Finding the biaxial strain in the (001) plane at which Si3GeO8 (Cmmm) reaches a chosen effective hole mass

For Si3GeO8 (Cmmm), the question is what biaxial strain in the (001) plane gives an effective hole mass of 1.31 mₑ, within 0.01 mₑ. Runs at different settings were calculated in GPAW with PBEsol. No settings other than -1.5, 0, +1.5 and +3 % can be used in the calculations.

The value at 0 %, the first setting tried, is 1.25 mₑ. This is too low, and one run alone does not show which way to go, so a second run is made at +3 %. It gives 1.38 mₑ. A straight line through the last two runs reaches the target at about +1.4 %. The nearest setting available is +1.5 %, which gives 1.31 mₑ. Since this lies within the tolerance, no further runs are needed.

For reference, the runs described so far are summarised below in the order in which they were done.

```
strain (%)  hole mass (mₑ)
0                     1.25
3                     1.38
1.5                   1.31
```